**Matching a desired density among crystals that contain magnesium**

Which of 11 crystals that contain magnesium has a density of 4.374 g/cm³, within 0.100 g/cm³? To find out, the density is calculated with rVV10 in the unnamed plane-wave code, one candidate at a time.

For every candidate, the mean atomic mass is known in advance and given in the following table.

| candidate | structure | mean atomic mass (u) |
|---|---|---|
| MgTiGe2O5 | P3m1 | 33 |
| MgZn2Ge3O6 | P3m1 | 39 |
| MgCu2 | cubic Laves | 50 |
| MgH2O2 | P-3m1 | 12 |
| Mg3GeO4 | Cm | 26 |
| MgGe2SnO4 | P4mm | 44 |
| MgZrGe2O5 | P3m1 | 38 |
| MgGe2PbO5 | P3m1 | 51 |
| MgO | wurtzite | 20 |
| MgCd3Ge2O6 | P4mm | 50 |
| MgHfGe2O5 | P3m1 | 48 |

In earlier calculations on crystals that contain magnesium, a higher mean atomic mass has mostly been accompanied by a higher density, which gives the search a sensible direction.

The search starts with MgGe2PbO5, which gives 5.580 g/cm³. Since the value is above the target, the search moves to a crystal with a lower mean atomic mass, namely MgZrGe2O5 (38 u), which gives 4.084 g/cm³. A linear estimate places the target at a mean atomic mass of around 41 u, so the next candidate is MgZn2Ge3O6, whose mean atomic mass is 39 u. It gives 4.388 g/cm³. This is within the tolerance of the target value, so this crystal is the answer.